## Tuning the volume per atom of GaAs (zinc blende) through the biaxial strain in the (110) plane

My goal was a volume per atom of 24.3 Å³ for GaAs (zinc blende), within 0.1 Å³, by adjusting the biaxial strain in the (110) plane. I did the calculations in the chgnet package at the CHGNet 0.3.0 level. I can't choose the setting freely. The runs can be done at -1, 0, +1 and +2 % and at no other values.

Starting at 0 %, I got a value of 23.7 Å³.

The value so far was too low. Since stretching a crystal usually gives it more volume, I knew which side to go to, and the next run at +1 % gave 24.0 Å³.

A linear estimate from the two latest runs gives about +2.0 %. The nearest available setting is +2 %, and there the result was 24.3 Å³.

That falls within the tolerance, so I did not need further runs. It took three runs in all.